**Adjusting the mean nearest-neighbour distance of Cr3MoO8 (Cmmm) by pressure**

This section follows a search for the pressure at which the mean nearest-neighbour distance of Cr3MoO8 (Cmmm) equals 1.927 Å within 0.001 Å, using PBE in Quantum ESPRESSO. Runs exist for 0, 1.5, 3 and 6 GPa and for no other settings, so the question has to be answered on this grid.

We start at 0 GPa and obtain 1.929 Å. As pressure usually brings the atoms closer together, and the present value is too high, the search moves towards 1.5 GPa. With this setting we obtain 1.927 Å. This is within the tolerance of the target, so the search ends here.